The question was which of 12 crystals that contain gold has a maximum zone-centre phonon frequency without LO shift of 147.7 cm⁻¹, within 10.0 cm⁻¹. The maximum zone-centre phonon frequency without LO shift had to be calculated with PBEsol in ABINIT for one candidate at a time. As a starting point, here are the volumes per atom of the candidates from earlier calculations.

```
candidate,structure,volume per atom (Å³)
GaAuO2,R-3m,11.94
AuMo,CsCl type,16.32
LiAu,CsCl type,14.35
InAuSb2,P3m1,31.08
In2Au,antifluorite,23.31
CsAu,CsCl type,36.33
TiAu,CsCl type,16.78
RbAu,CsCl type,32.90
Na3AuO,Pm-3m,18.78
Ga2Au,antifluorite,18.80
AuW,CsCl type,16.35
ZnAu,CsCl type,15.28
```

Among crystals that contain gold, a larger volume per atom has mostly gone together with a lower maximum zone-centre phonon frequency without LO shift in earlier results, and this guided the search.

For AuW, the first candidate, the result was 99.4 cm⁻¹. This value is too low. A smaller volume per atom was called for, so I chose LiAu, at 14.35 Å³, which gave 353.7 cm⁻¹. Joining the last two results by a straight line suggests a volume per atom of about 15.97 Å³. I took AuMo (16.32 Å³), the nearest of those left, and obtained 114.3 cm⁻¹. To bring the value up, the next crystal needed a smaller volume per atom. I took ZnAu, with 15.28 Å³, and the result was 144.1 cm⁻¹. That result identifies the crystal I was looking for, and no further candidates were examined.